I looked for the number of layers that brings the electron affinity of MoSe2 (P6_3/mmc) to 4.077 eV, within 0.020 eV, using r2SCAN+rVV10 in VASP 6.6.1 and trying one setting after another. The crystal structures themselves had been relaxed beforehand with PBE+D3(BJ). Runs are possible only at 1, 2, 3 and 4 layers, so that is the set of settings to choose from.

The first setting was 1 layer, with a result of 3.869 eV. Since the starting run sat at the extreme end of the range and its result was already too low, the search could only move the other way. I tried 2 layers next and got 4.066 eV. Since this lies within the tolerance, the search was complete after two runs.